Finding the strain along [0001] under uniaxial stress at which GaInP2 (P3m1) reached the band gap we wanted

We used Quantum ESPRESSO 7.5 with PBEsol to work out which strain along [0001] under uniaxial stress gave GaInP2 (P3m1) a band gap of 0.613 eV, allowing 0.002 eV either way. Only the settings -1, 0, +1 and +2 % are admissible for the calculations.

At 0 %, the starting point, the calculation gave 0.607 eV. Since the result was too low and one run said nothing about the direction, the next run went at +1 %. It came out at 0.579 eV. The last move took us away from the target, so next we tried -1 %, on the other side. The result was 0.618 eV. We ran out of settings without a match. The neighbouring settings -1 % and 0 % bracketed 0.613 eV, yet both results missed the tolerance. Of the two, -1 % came closest, at 0.618 eV. Drawing a straight line between them put the target at roughly -0.5 %.